# HfO2 (rutile): adjusting share of Hf replaced by Si to reach a required volume per atom

In this example, runs with MACE-MPA-0 in MACE are made at different settings of share of Hf replaced by Si until the volume per atom of HfO2 (rutile) lies within 0.200 Å³ of 10.943 Å³. Runs can be carried out at 0, 25, 50, 75 and 100 %, and at no other setting.

We begin at 25 %, which yields 11.464 Å³.

The value is too high. To learn which way it moves, a second run is made at 50 %, and the result is 10.299 Å³. Thus no setting qualifies. The target of 10.943 Å³ is bracketed by 25 % and 50 %, adjacent in the list of settings, and both fall outside the tolerance. Closest: 25 %, with 11.464 Å³. Linear interpolation between the two results: about 36 %.